## The mean nearest-neighbour distance of ScCu (CsCl type) as a function of share of Cu replaced by Al

This section follows a search for the share of Cu replaced by Al at which the mean nearest-neighbour distance of ScCu (CsCl type) equals 2.8399 Å within 0.0060 Å, using MACE-MPA-0 in MACE. The calculations can only be run at the following settings: 0, 25, 50, 75 and 100 %.

At 50 %, the starting point, the result is 2.8701 Å. The result is too high, but from one point we cannot yet see the direction. A second run at 100 % gives 2.9399 Å.

From a straight line through the two latest points, the target should lie near 28 %. The closest setting available, 25 %, yields 2.8419 Å. This agrees with the target within the tolerance, which concludes the search.